**Finding a crystal with a set surface energy among films that contain potassium**

This search covers 12 films that contain potassium and looks for a surface energy of 0.19 J/m² within 0.03 J/m², using PBE as implemented in VASP for one candidate after another.

Before starting, it helps to have the mean nearest-neighbour distance of each candidate at hand. These values come from earlier calculations:

```
candidate        crystal structure    film  mean nearest-neighbour distance (Å)
K3PtO2(100)               P4_2/mnm  12.5 Å                                2.279
KLaTi2O6(100)                I-42m   5.5 Å                                1.988
K3P(0001)                 P6_3/mmc  10.1 Å                                3.367
K2Pb2SbP(11-20)               P3m1   8.9 Å                                2.979
KTlI2(110)                  P4/mmm  12.2 Å                                3.578
KNaTe(001)                    Pnma  18.7 Å                                3.232
K2BrCl(110)                 P4/mmm   6.6 Å                                3.196
KLaAl8(010)                   C2/m   4.4 Å                                2.798
KNaCl2(11-20)                 R-3m  10.6 Å                                2.855
K2S(111)              antifluorite   4.3 Å                                3.231
KFe2As2(101)                I4/mmm   3.6 Å                                2.541
KNiS2(001)                    C2/c   5.1 Å                                2.357
```

For films that contain potassium, earlier results show a surface energy that is mostly lower where the mean nearest-neighbour distance is larger. We let this guide which candidate to try. We start with K3PtO2(100), which gives 0.45 J/m². That is too high, so next we take a crystal with a larger mean nearest-neighbour distance: KLaAl8(010), whose mean nearest-neighbour distance is 2.798 Å. It gives 0.83 J/m². With KLaAl8(010) we went further from the target instead of closer. The mean nearest-neighbour distance clearly does not decide everything, but we continue. To bring the value down we choose a larger mean nearest-neighbour distance: KTlI2(110) has 3.578 Å and gives 0.10 J/m². A linear estimate from the last two results points to a mean nearest-neighbour distance of about 3.482 Å. The closest remaining candidate is K3P(0001), at 3.367 Å. It gives 0.21 J/m². That is close enough to 0.19 J/m², and this crystal is the one we were after.